Which of 10 crystals of space group Im-3m that contain chlorine has a bulk modulus of 12.22 GPa, within 0.20 GPa? We answer this one candidate at a time. Each calculation uses PBEsol in VASP 6.6.1.

The formation energies below are taken from earlier calculations, one per candidate.

```json
[
  {"candidate": "Cs4ICl3", "formation energy (eV/atom)": -1.8848},
  {"candidate": "Rb4Br3Cl", "formation energy (eV/atom)": -1.8535},
  {"candidate": "CsRb3Cl4", "formation energy (eV/atom)": -1.9500},
  {"candidate": "K4Br3Cl", "formation energy (eV/atom)": -1.8280},
  {"candidate": "Cs4Br3Cl", "formation energy (eV/atom)": -1.9162},
  {"candidate": "Cs4I3Cl", "formation energy (eV/atom)": -1.7478},
  {"candidate": "K4BrCl3", "formation energy (eV/atom)": -1.8906},
  {"candidate": "Cs4BrCl3", "formation energy (eV/atom)": -1.9655},
  {"candidate": "Cs4ZnCl6", "formation energy (eV/atom)": -1.7549},
  {"candidate": "Cs3RbCl4", "formation energy (eV/atom)": -1.9771}
]
```

We limit the rule to crystals of space group Im-3m that contain chlorine. For these, earlier results show that a higher formation energy mostly means a lower bulk modulus. The next candidate is chosen accordingly.

The search begins with Cs4BrCl3. It gives 17.82 GPa. Too high. The next candidate needs a higher formation energy. We take Cs4ZnCl6, at -1.7549 eV/atom. The result is 12.35 GPa. This crystal is the one we were looking for. The search ends.